The task is to find, among 8 crystals that contain sulfur, one whose formation energy equals −0.8388 eV/atom within 0.0200 eV/atom. Calculations with SevenNet-0+D3(BJ) in SevenNet 0.13.0 are done one candidate at a time.

We already know the mean atomic mass of all candidates. It is listed below.

```
candidate      structure  mean atomic mass (u)
Bi2Sb2TeSe2S3         Pm                104.32
GaTlSeS             P3m1                 96.28
Bi4Se3S3            C2/m                116.90
Au2SO4              Fddd                 70.00
HfSn3SeS7             Pm                 69.83
ZrSO               P2_13                 46.43
In4Te3S3              P1                 93.83
SbAsTe2S             R3m                 96.79
```

Earlier results for crystals that contain sulfur show a pattern. Those with a higher mean atomic mass mostly have a higher formation energy. This guides the choice of candidates.

The search starts with GaTlSeS, which gives −0.4008 eV/atom.

Too high. We move to a lower mean atomic mass and select Au2SO4, with 70.00 u. There the value is −0.6588 eV/atom.

On a linear estimate, the target corresponds to a mean atomic mass of about 51.67 u. The nearest remaining candidate is ZrSO, with a mean atomic mass of 46.43 u. It yields −2.5863 eV/atom.

A straight line through the last two results puts the target at a mean atomic mass of about 67.80 u. Of the remaining candidates, HfSn3SeS7 comes nearest, at 69.83 u. It gives −0.7953 eV/atom.

The search ends here without a match. The results so far, together with the rule that guided the search, place the wanted crystal at a mean atomic mass between 46.43 u and 69.83 u. None of the untried candidates lies in that range. The closest result was that of HfSn3SeS7, at −0.7953 eV/atom.